Determination of the pressure that yields a prescribed density in ZnSnSb2 (I-42d)

The aim is a density of 5.851 g/cm³ for ZnSnSb2 (I-42d), with a tolerance of 0.020 g/cm³. The required pressure is located by a series of optB88-vdW calculations in SIESTA. The settings considered here are restricted to 0, 1, 2 and 4 GPa.

An initial run is made at 1 GPa and results in 5.548 g/cm³. It is known that pressure raises the density. With the current value too low, the calculation was therefore repeated at 2 GPa, which yielded 5.655 g/cm³. From a straight line through the two most recent results, the target is expected at about 3.8 GPa. The run is made at 4 GPa, the nearest available setting, and gives 5.858 g/cm³. With this value, the target of 5.851 g/cm³ is met within the tolerance, so the search was ended after three runs.

All runs described above are listed in the table below in the order in which they were performed.

```
pressure (GPa),density (g/cm³)
1,5.548
2,5.655
4,5.858
```